Question: at which biaxial strain in the (111) plane does the density of NaI (rock salt) reach 3.645 g/cm³, within 0.004 g/cm³? I answer it with TPSS calculations in VASP 6.6.1. I can only run the calculations at -1, -0.5, 0, +0.5 and +1 %.

The first setting I try is 0 %. Result: 3.620 g/cm³.

The last result is too low, and stretching a crystal usually lowers its density. I therefore chose -1 % as the next setting. Result: 3.663 g/cm³.

From a straight line through the last two runs the target should lie at about -0.58 %. At -0.5 %, the closest I can use, I get 3.642 g/cm³.

Close enough to 3.645 g/cm³. I stop the search after three runs.